## Determination of the strain along [001] under uniaxial stress that yields a target volume per atom in RbKH2 (P4/mmm)

Calculations with PBE in Quantum ESPRESSO are used to find the strain along [001] under uniaxial stress at which the volume per atom of RbKH2 (P4/mmm) is 25.264 Å³, within 0.030 Å³. Runs can be performed at -1.2, 0, +1.2 and +2.4 % and at no other settings.

A first calculation at -1.2 % gives 25.062 Å³. The current value is too low. It is known that stretching a crystal usually gives it more volume. The search therefore moves to +1.2 %, which yields 25.462 Å³. A straight line through the last two runs reaches the target at about 0.0 %. The nearest available setting, 0 %, gives 25.256 Å³. Since this is within the tolerance, the search terminates here, having required three runs.

For reference, the runs described above are tabulated below in the sequence in which they were carried out.

| strain (%) | volume per atom (Å³) |
|---|---|
| -1.2 | 25.062 |
| 1.2 | 25.462 |
| 0 | 25.256 |